For TbSe (rock salt), we search for the biaxial strain in the (001) plane that gives a strain normal to the plane of -0.83 %, within 0.08 %, using CHGNet 0.3.0 as implemented in the chgnet package. We compute this quantity only at -2, -1, +1 and +2 %.

At -2 %, the calculation yields 0.76 %. With the current value too high, we turn to -1 %, because a crystal that is stretched in a plane usually gets thinner across it. This run yields 0.27 %. From a linear estimate, the target lies at about +1.2 %. The nearest setting we can use is +1 %, and it yields -0.34 %. The straight line through the two most recent points crosses the target at roughly +2.6 %. Running at +2 %, as close as the settings allow, gives -0.87 %. With this value inside the tolerance around the target of -0.83 %, the search concludes.